Minimum direct gap of CdTe (wurtzite) as a function of biaxial strain in the (10-10) plane

At which biaxial strain in the (10-10) plane does CdTe (wurtzite) attain a minimum direct gap of 1.323 eV, within a tolerance of 0.020 eV? Calculations with GLLB-SC in GPAW are used to answer this. The atomic positions and cell parameters were fixed at the result of a preceding relaxation with r2SCAN. The set of admissible settings is restricted to -1.6, -0.8, 0, +0.8 and +1.6 %.

Starting at +1.6 %, the value obtained is 1.187 eV.
At the extreme setting used first, the computed value is too low. The remaining settings lie on a single side, and +0.8 % is taken next. It gives 1.282 eV.
The change was in the correct direction but insufficient. Continuing to -0.8 % gives 1.389 eV.
On a linear estimate from the last two runs, the target lies near +0.19 %. The closest setting available is 0 %, and the result there is 1.378 eV.
For the neighbouring settings 0 % and +0.8 %, the calculated values enclose the target of 1.323 eV. Neither is within the tolerance, so the search closes without a result. The closest value, 1.282 eV, belongs to +0.8 %, and a linear estimate places the target near +0.46 %.

A complete record of the runs described above, in the order of execution, is given below.

| strain (%) | minimum direct gap (eV) |
|---|---|
| 1.6 | 1.187 |
| 0.8 | 1.282 |
| -0.8 | 1.389 |
| 0 | 1.378 |